## Finding the pressure at which Al (fcc) reaches a target change in volume per atom

The question is at which pressure the change in volume per atom of Al (fcc) reaches -5.3 %, within 0.5 %. We answer it with PBEsol calculations in the unnamed plane-wave code. The settings we can actually compute are 5, 10, 15 and 20 GPa, and no others.

We start at 15 GPa and get -12.5 %.

The value falls short, but one run gives no direction. At 5 GPa we get -5.2 %.

The search ends at 5 GPa with -5.2 %, after two runs.

If we interpolate, the exact value -5.3 % falls at roughly 5.14 GPa.